The strain along [110] under uniaxial stress required for MgSe (rock salt) to have a volume per atom of 20.88 Å³, within a tolerance of 0.03 Å³, is found through a series of PET-MAD-S 1.6 calculations in UPET 0.3.1. Runs can be carried out at -1.5, 0, +1.5 and +3 %, and at no other setting.

A first calculation at -1.5 % yields 20.35 Å³.

Physical reasoning fixes the next step. The present value is too low, and stretching a crystal usually gives it more volume, so the search continues with 0 %, giving 20.53 Å³.

The last two runs, joined by a straight line, point to roughly +2.9 %. At +3 %, the closest setting that can be used, the result is 20.88 Å³.

The result therefore matches the target of 20.88 Å³ within the tolerance, and no further runs are needed.

The runs are summarized below in the sequence in which they were made.

```
strain (%)  volume per atom (Å³)
-1.5                       20.35
0                          20.53
3                          20.88
```